Selecting by band gap among crystals of four elements

My question here is which of 14 crystals of four elements reaches a band gap of 3.259 eV, with a tolerance of 0.100 eV. I answered it by calculating candidates one after another with PBE in CP2K 2026.2. The crystal structures used here had previously been relaxed with r2SCAN.

For each candidate the mean atomic mass is already known. It is listed in the following table.

| candidate | mean atomic mass (u) |
|---|---|
| LaTaPb2O6 (C2/m) | 83.03 |
| HfTiGe2O8 (I-4) | 41.63 |
| LaMgAlO4 (I4mm) | 36.31 |
| TiIrRuW (P4mm) | 131.25 |
| ZrWMo2N4 (P2/m) | 65.37 |
| K3NaTe2O6 (P-3) | 40.96 |
| La2SnPbO6 (P4/mmm) | 69.97 |
| LaTiNO2 (Pmma) | 46.56 |
| K3NaSe2O6 (P-3) | 32.85 |
| Ti2RuCN2 (Imm2) | 39.47 |
| Ta2W2Si7Ge (Pm) | 83.23 |
| KLaTi2O6 (Pmm2) | 36.97 |
| Ca2WTeO8 (I-4) | 43.30 |
| NaSn2BiO6 (P4mm) | 56.54 |

To choose among the candidates, I rely on a trend seen in earlier results for crystals of four elements: where the mean atomic mass is higher, the band gap is mostly smaller. I began with La2SnPbO6, for which the band gap comes out as 0.000 eV. This is too low, so I turned to a crystal with a lower mean atomic mass: K3NaSe2O6, whose mean atomic mass is 32.85 u. It gives 4.414 eV. On a linear estimate, the target corresponds to a mean atomic mass of about 42.56 u. Among the candidates not yet tried, Ca2WTeO8 is closest with 43.30 u. Its result is 3.205 eV. With 3.205 eV, Ca2WTeO8 lies within the tolerance of the target, and the search ends after three runs.